# Adjusting biaxial strain in the (100) plane to reach a set band gap for Ba2ZrTiO6 (Amm2)

The aim is to find the biaxial strain in the (100) plane at which the band gap of Ba2ZrTiO6 (Amm2) comes to 2.623 eV, within 0.010 eV, using PBE calculations in CP2K 2026.2. Calculations can be carried out only at the following settings: -2, -1, 0, +1 and +2 %.

Starting at +1 %, the result is 2.836 eV.

This is too high, and one run does not show which way to go, so a second run is made at -1 %. It gives 2.698 eV.

A straight line through the last two runs reaches the target at about -2.1 %. The nearest available setting is -2 %, which gives 2.630 eV.

Here the result falls within the tolerance, which concludes the search.